Candidates from crystals that contain bromine with a prescribed density

This section describes a search among 14 crystals that contain bromine for a density of 3.018 g/cm³ (tolerance 0.300 g/cm³). Candidates were calculated sequentially with PBE in VASP. The table below lists the candidates together with their mean atomic mass, which is known in advance.

<table>
<tr><th>candidate</th><th>structure</th><th>mean atomic mass (u)</th></tr>
<tr><td>ZrBiBr</td><td>Pnma</td><td>127</td></tr>
<tr><td>SiBr</td><td>P6/mmm</td><td>54</td></tr>
<tr><td>Er4Br</td><td>I4/mmm</td><td>150</td></tr>
<tr><td>CsCrBr3</td><td>cubic perovskite</td><td>85</td></tr>
<tr><td>TiBr3</td><td>P1</td><td>72</td></tr>
<tr><td>PtBr</td><td>wurtzite</td><td>137</td></tr>
<tr><td>Pt3Br</td><td>Fm-3m</td><td>166</td></tr>
<tr><td>V3Br</td><td>I4/mmm</td><td>58</td></tr>
<tr><td>Si2Br</td><td>P4_2/mmc</td><td>45</td></tr>
<tr><td>Pt2Br3</td><td>P6/mmm</td><td>126</td></tr>
<tr><td>Sn2H3Br</td><td>P4mm</td><td>53</td></tr>
<tr><td>CsBr</td><td>zinc blende</td><td>106</td></tr>
<tr><td>TiBrF3</td><td>P6_3mc</td><td>37</td></tr>
<tr><td>MgBr3</td><td>P4/mmm</td><td>66</td></tr>
</table>

Earlier results for crystals that contain bromine show that those with a higher mean atomic mass mostly have a higher density, and this trend was used to guide the choice of candidates.

For Sn2H3Br, taken first, the result is 5.155 g/cm³.

Being above the target, this result points to a lower mean atomic mass. TiBrF3, with 37 u, was therefore calculated next and gives 3.308 g/cm³.

This crystal meets the requirement, and no further candidates were examined.